Screening films that contain magnesium for a specified surface energy

Among 12 films that contain magnesium, we seek a surface energy of 1.012 J/m², allowing a deviation of 0.020 J/m². Calculations with SevenNet-0 in SevenNet 0.13.0 proceed one candidate at a time.

Earlier calculations give the mean nearest-neighbour distance of each candidate, as the following table lists.

| candidate | crystal structure | film | mean nearest-neighbour distance (Å) |
|---|---|---|---|
| MgSnPbSe3(11-20) | P3m1 | 4.1 Å | 2.71 |
| Mg2ZnCdS4(11-20) | R-3m | 5.5 Å | 2.45 |
| Sr2MgSb2(100) | Cmc2_1 | 7.1 Å | 3.01 |
| Mg4CdO5(010) | Immm | 4.4 Å | 2.15 |
| Li2Mg3Au(10-10) | P-3m1 | 12.0 Å | 2.81 |
| Li4Mg(100) | C2/m | 13.7 Å | 2.87 |
| Mg2Pb(110) | antifluorite | 4.9 Å | 3.08 |
| MgZn4S5(11-20) | R3m | 5.8 Å | 2.31 |
| BaMg2(10-10) | P6_3/mmc | 5.7 Å | 3.28 |
| MgZn3O4(100) | Imm2 | 6.9 Å | 1.95 |
| MgTiBi2O6(11-20) | R-3 | 11.3 Å | 2.03 |
| MgGeAs2(110) | I-42d | 10.6 Å | 2.49 |

The choice of the next candidate follows a trend seen in earlier results for films that contain magnesium: a larger mean nearest-neighbour distance mostly comes with a lower surface energy.

We take BaMg2(10-10) first and obtain a surface energy of 0.225 J/m².

The value lies below the target. We therefore choose MgZn3O4(100), with a smaller mean nearest-neighbour distance of 1.95 Å, and obtain 1.021 J/m².

The result meets the target of 1.012 J/m², so this crystal is the one sought.